## Tuning the lattice parameter c of TiRuO4 (P2_1/c) through the pressure

This section searches for the pressure at which TiRuO4 (P2_1/c) has a lattice parameter c of 4.9106 Å, within 0.0030 Å. The runs use MACE-MPA-0 in MACE 0.3.16. At present, the runs are limited to 0, 2.5, 5 and 10 GPa.

A first calculation at 2.5 GPa yields 4.9240 Å.

So far the result is too high, and pressure usually shortens the lattice parameters. This points to 10 GPa as the next setting. It gives 4.8779 Å.

Drawing a straight line through the last two results puts the target near 4.7 GPa. The closest setting on offer, 5 GPa, gives 4.9085 Å.

That result is close enough to 4.9106 Å, and the search stops after three runs.